# Dependence of the volume per atom of FeCoB2 (P2_1/m) on strain along [001] under uniaxial stress

For FeCoB2 (P2_1/m), the strain along [001] under uniaxial stress that gives a volume per atom of 7.722 Å³ within 0.006 Å³ is determined with PBEsol, using GPAW 26.7.0. No settings other than 0, +1.5, +3 and +4.5 % can be used for runs.

The initial calculation is performed at 0 % and yields 7.684 Å³. Because stretching a crystal usually gives it more volume, and the value so far is too low, the search was moved to +1.5 %. A value of 7.724 Å³ was found. The result is close enough to 7.722 Å³, so the search is ended. In total, two runs were made.